### Which biaxial strain in the (10-10) plane puts the band gap of Al2O3 (R-3c) where I want it

I am searching for the biaxial strain in the (10-10) plane that brings the band gap of Al2O3 (R-3c) to 5.518 eV, within 0.030 eV. Each run is a PBEsol calculation in VASP 6.6.1. I can only run the calculations at 0, +0.75, +1.5 and +2.25 %.

Starting at +1.5 %, I get 5.708 eV.

Too high. With a single point I cannot tell the direction, so I tried +2.25 % as well and got 5.518 eV.

Good enough: the result is within tolerance, and I made two runs in total.